We ask which of 11 crystals of space group P-3m1 has a density of states near the Fermi level of 0.599 states/eV per atom, within 0.020 states/eV per atom, and calculate the density of states near the Fermi level one candidate at a time with LDA in SIESTA. We take the crystal structures as relaxed with rVV10 and do not relax them again. The table lists the mean atomic mass of each candidate, which is already known.

```json
[
  {"candidate": "Cr2Pb2Te5", "mean atomic mass (u)": 128.49},
  {"candidate": "Ti2Pb2Te5", "mean atomic mass (u)": 127.57},
  {"candidate": "InHgB2C2", "mean atomic mass (u)": 60.18},
  {"candidate": "CrSe2", "mean atomic mass (u)": 69.98},
  {"candidate": "V2Pb2Te5", "mean atomic mass (u)": 128.25},
  {"candidate": "PtSnSe4", "mean atomic mass (u)": 104.95},
  {"candidate": "LiHgB2C2", "mean atomic mass (u)": 42.20},
  {"candidate": "NaHgB2C2", "mean atomic mass (u)": 44.87},
  {"candidate": "Ni2Pb2Te5", "mean atomic mass (u)": 129.98},
  {"candidate": "Mn2Pb2Te5", "mean atomic mass (u)": 129.14},
  {"candidate": "B2PN", "mean atomic mass (u)": 16.65}
]
```

Earlier results for crystals of space group P-3m1 show that those with a higher mean atomic mass mostly have a higher density of states near the Fermi level. This guides the choice of candidates.

We begin with PtSnSe4, which gives 0.182 states/eV per atom. The value falls short, so we move to Ni2Pb2Te5, with a higher mean atomic mass of 129.98 u. It returns 0.595 states/eV per atom. The search ends with Ni2Pb2Te5, at 0.595 states/eV per atom, after two runs.